### Selecting from crystals of space group Pm-3m that contain boron by density

Here the question is which of 11 crystals of space group Pm-3m that contain boron reaches a density of 4.918 g/cm³, within 0.200 g/cm³. The candidates are calculated with r2SCAN in VASP, one at a time.

The table below gives the known mean atomic mass of each candidate.

| candidate | mean atomic mass (u) |
|---|---|
| ScRh3B | 72.90 |
| CeB6 | 29.28 |
| Sc3TlB | 70.01 |
| GdRh3B | 95.36 |
| LaRh3B | 91.69 |
| YAg3B | 84.67 |
| BaB6 | 28.88 |
| LuB6 | 34.26 |
| YRh3B | 81.69 |
| KB6 | 14.85 |
| Sc3InB | 52.10 |

Among crystals of space group Pm-3m that contain boron, earlier results show a general pattern: where the mean atomic mass is higher, the density is mostly higher as well. This helps guide the search.

For the first candidate, LuB6, the density is 5.915 g/cm³. Too high. BaB6, with a lower mean atomic mass of 28.88 u, comes next. It yields 4.319 g/cm³. A linear estimate from the two most recent results suggests a mean atomic mass of roughly 30.90 u. The closest candidate left is CeB6, at 29.28 u, which yields 4.876 g/cm³. For CeB6 we obtain 4.876 g/cm³, which meets the target. In total the search needed three runs.